The task: find the biaxial strain in the (001) plane at which SiGeN2O (Cc) has a volume per atom of 13.49 Å³, to within 0.07 Å³. We compute with PBE in VASP. Only -3, -1.5, 0, +1.5 and +3 % are available as settings for the runs.

We begin with 0 %. The result is 13.17 Å³. We know that stretching a crystal usually gives it more volume. With the current value too low, this points to +1.5 %, which yields 13.52 Å³. We accept this result, since it falls within the tolerance around the target 13.49 Å³. The search ends after two runs. Interpolating between the runs, exactly 13.49 Å³ would occur at about +1.37 %.